# Searching crystals of four elements for a target bulk modulus

Among 12 crystals of four elements, we looked for a bulk modulus of 82.66 GPa, within 6.00 GPa. The bulk modulus was computed with r2SCAN in the unnamed code for one candidate at a time.

The candidates and their volume per atom, taken from earlier calculations, are given below.

```
candidate     structure  volume per atom (Å³)
LaZnSbSe         P4/nmm                26.524
Cd2HgSe2S          P3m1                27.880
Zr2HfNbN4         P-6m2                11.563
Ba2AlOsSe6        Fm-3m                25.189
MgZn5Te5S          P3m1                27.846
Sc7Ga5Ge6O30         P1                12.004
SrTaNiAs2         I-4m2                20.698
Sc2Al4FeGe2      I4/mmm                16.947
Mg4SiSnO8         F-43m                10.378
K2TaVO6           Fm-3m                11.752
BeCd5Se3S3         P3m1                25.131
Sr2FeBiO6         Fm-3m                13.331
```

For crystals of four elements, earlier results show that the bulk modulus is mostly lower where the volume per atom is larger. The search made use of this.

The first candidate is MgZn5Te5S. Its bulk modulus is 49.36 GPa.

The value is too low. The next candidate, Ba2AlOsSe6, has a smaller volume per atom of 25.189 Å³ and gives 66.52 GPa.

A straight line through the last two results puts the target at a volume per atom of about 22.690 Å³. Of the remaining candidates, SrTaNiAs2 comes nearest (20.698 Å³). It gives 78.95 GPa.

Its value matches 82.66 GPa within the tolerance, so this crystal is the one we looked for.